We ask which of 10 crystals that contain zinc has a band gap of 2.06 eV, within 0.08 eV. The band gap is calculated with LDA in PySCF, one candidate at a time. The geometries were taken from an earlier relaxation with r2SCAN.

We start from the mean atomic mass of the candidates, which is known and listed here.

```
candidate           mean atomic mass (u)
ZnHgSe2 (P3m1)                     106.0
ZnSnP2 (P-4m2)                      61.5
Zn2TeSe (P3m1)                      84.3
ZnTe (wurtzite)                     96.5
ZnSnSb2 (I-42d)                    106.9
ZnPbP2 (P-4m2)                      83.6
ZnAlNO (Pmc2_1)                     30.6
Zn4Se3S (P-43m)                     66.3
ZnS (wurtzite)                      48.7
ZnSe (zinc blende)                  72.2
```

Earlier results give a useful pointer here: among crystals that contain zinc, those with a higher mean atomic mass tend, in most cases, to have a smaller band gap.

The search starts with ZnTe, whose band gap is found to be 1.02 eV. This is too low, so a crystal with a lower mean atomic mass is chosen next: ZnSnP2, with a mean atomic mass of 61.5 u. It gives 0.46 eV. The value for ZnSnP2 went away from the target rather than toward it. Clearly the mean atomic mass is not the whole story, and the search continues. Since the value is too low, we move to a crystal with a lower mean atomic mass, namely ZnAlNO at 30.6 u. Its result is 2.02 eV. Since this result falls within the tolerance, this is the crystal that was sought, found after three runs.